Adjusting the pressure to set the minimum direct gap of Al2SbP (R3m)

In this section, the pressure was sought at which the minimum direct gap of Al2SbP (R3m) reached 0.53 eV to within 0.01 eV. The runs were made with PBEsol in SIESTA. Only the settings 0, 2, 4 and 6 GPa were open to calculation.

A first run was made at 0 GPa. It gave 0.39 eV. A value that was too low came from the first run, which had used the outermost setting. This left settings on a single side, and the run with 2 GPa that came next gave 0.46 eV. A linear estimate from the last two runs placed the target near 4.0 GPa. The run was made at the nearest available setting, 4 GPa, and gave 0.53 eV. Since the value was within the tolerance, the search concluded, having required three runs in all.